Runs with PBE in Quantum ESPRESSO 7.5 were made to find the biaxial strain in the (001) plane at which Cs3TiF7 (P4/mbm) had an in-plane stress of 0.547 GPa, within 0.060 GPa. The set of settings at which runs could be made was restricted to -2.4, -1.2, +1.2 and +2.4 %.

Starting at −1.2 %, the calculated value was −0.314 GPa.

The run left the value too low. As more stretching needs more tensile stress, the setting was moved to +2.4 %, and the result was 0.515 GPa. This met the tolerance, and no further runs were needed. In total, two runs were made.